At what biaxial strain in the (010) plane does the band gap of ZnCd2C3N6 (C2/m) reach 2.244 eV, to within 0.010 eV? We answer this with calculations using optB88-vdW in CP2K 2026.2. Calculations are possible at -1, 0, +1 and +2 %, but not at any setting in between.

We start at 0 %, which gives 2.207 eV.

The result is below the target. To find which way to go, we make a second run at -1 %, which gives 2.241 eV. That is within the tolerance, so the search finishes after two runs.